Which of 12 crystals of three elements has an effective hole mass of 0.601 mₑ, within 0.080 mₑ? The effective hole mass is calculated with LDA in GPAW, one candidate at a time. The calculations start from structures that had been relaxed beforehand with PBEsol.

For each candidate, the band gap is already known from earlier calculations and is given below.

| candidate | structure | band gap (eV) |
|---|---|---|
| Zn3CdTe4 | P-43m | 0.88 |
| Hf3SnO8 | I-42m | 3.60 |
| InAg3S2 | Ibam | 0.51 |
| TaSbO5 | Pmmm | 0.56 |
| ZnSnO3 | R-3 | 1.32 |
| MgPb2Br6 | P-31m | 1.99 |
| BaMg2Bi2 | P-3m1 | 0.56 |
| InAlN2 | Pmc2_1 | 1.38 |
| AlGa5N6 | Cm | 2.25 |
| Cs2TeCl6 | Fm-3m | 2.48 |
| InAlSb2 | P-4m2 | 0.36 |
| Li4SnO4 | Cmcm | 2.68 |

In earlier results for crystals of three elements, a larger effective hole mass is mostly found together with a larger band gap. This helps in picking the next candidate. The search starts with InAlSb2, which gives an effective hole mass of 0.062 mₑ. With the value too low, a candidate with a larger band gap follows. Zn3CdTe4, whose band gap is 0.88 eV, gives 0.160 mₑ. A straight line through the last two results puts the target at a band gap of about 3.22 eV. Of the candidates left, Hf3SnO8 comes nearest (3.60 eV), and it gives 1.439 mₑ. According to a straight line through the last two results, a band gap of about 1.82 eV should meet the target. The closest of the remaining crystals is MgPb2Br6, with 1.99 eV, which gives 0.557 mₑ. With this, the search has found the crystal it was looking for after four runs.